We ask what thickness of a film with (10-10) faces brings the band gap of ZnTe (wurtzite) to 1.68 eV, allowing a deviation of 0.03 eV. The answer is sought through calculations with RPBE+D3 in VASP. The crystal structures used here had been relaxed beforehand with PBE. The calculations, however, can be carried out only at the settings 3.8, 7.5, 11.3 and 15.1 Å, and the answer must therefore be sought among these values.

At 3.8 Å, the starting point, the result is 2.18 eV. The search began at an end of the available settings, where the result proved too high. With every remaining option on the opposite side, the natural next step was 7.5 Å, and it produced 1.83 eV. The last step went the right way but not far enough, so the next run goes further, to 11.3 Å. It gives 1.68 eV. The result falls within the tolerance of the target, and the search is complete after three runs.